This part concerns BP (zinc blende). Using MACE-MPA-0 calculations in MACE, I search for the strain along [111] under uniaxial stress at which its mean nearest-neighbour distance is 1.9501 Å, give or take 0.0007 Å. For this question I am limited to the settings -0.75, 0, +0.75 and +1.5 %, and I cannot place runs between them.

At +0.75 % I get 1.9623 Å. The value so far was too high. Since stretching a crystal usually moves its atoms apart, I moved to 0 %, on the side this points to, and obtained 1.9609 Å. I kept going in the same direction, to -0.75 %, since the last step was not large enough. This gave 1.9506 Å. This is within the tolerance, so I stopped the search after three runs.